This page records a search among 13 crystals that contain platinum for a Fermi velocity of 5.6 ×10⁵ m/s, within 0.1 ×10⁵ m/s. Each candidate is calculated in turn with PBE+D3(BJ) in VASP 6.6.1.

The candidates are listed with their known mean atomic mass.

```
candidate	mean atomic mass (u)
PtTe (rock salt)	161.34
PtSb2 (I4/mmm)	146.20
PtPb2 (I4/mmm)	203.16
PtSn2 (I4/mmm)	144.17
PtAs2 (I4/mmm)	114.97
Pt2TeS (R3m)	137.46
NiPtSe2 (R3m)	102.93
PtPI (P3m1)	117.65
NiPtS2 (R3m)	79.47
NiPtTe2 (R3m)	127.24
PtTeS (P3m1)	118.25
PdPtAsI (R3m)	125.83
Pt2PBr (R3m)	125.26
```

The candidates were chosen with the help of a trend seen in earlier results for crystals that contain platinum: where the mean atomic mass is higher, the Fermi velocity is mostly higher as well.

1. The search is started with Pt2PBr. Its Fermi velocity is found to be 3.6 ×10⁵ m/s.
2. Since the value is too low, a higher mean atomic mass is looked for. PtTe (161.34 u) is chosen and gives 11.3 ×10⁵ m/s.
3. Following a straight line through the last two results, a mean atomic mass of about 134.63 u should fit. Pt2TeS, with 137.46 u, is the nearest remaining and gives 6.5 ×10⁵ m/s.
4. The linear estimate from the last two results is a mean atomic mass of about 132.98 u. The remaining candidate nearest to that is NiPtTe2, at 127.24 u, and it gave 7.0 ×10⁵ m/s.
5. The rule of thumb is not followed by NiPtTe2, whose result lies further from the target. Other factors than the mean atomic mass must play a part, and the search is continued. Since the value is too high, a lower mean atomic mass is looked for. PdPtAsI (125.83 u) is chosen and gives 5.7 ×10⁵ m/s.

Since the result lies within the tolerance of the target, the search among the crystals is ended here, after five runs.